This search looks for the share of Hf replaced by Zr that gives HfS2 (CdI2 type) a band gap of 1.56 eV, with a tolerance of 0.01 eV. All runs use DD-PBE0 in the unnamed code. Geometries were taken from a prior relaxation with r2SCAN+D3(BJ). Runs are available only at 0, 25, 50, 75 and 100 %.

A first calculation at 25 % yields 1.69 eV.
With the result too high and only one run so far, a second is made at 75 %: 1.56 eV.
The value is close enough to the target, so no further run is needed. The search took two runs.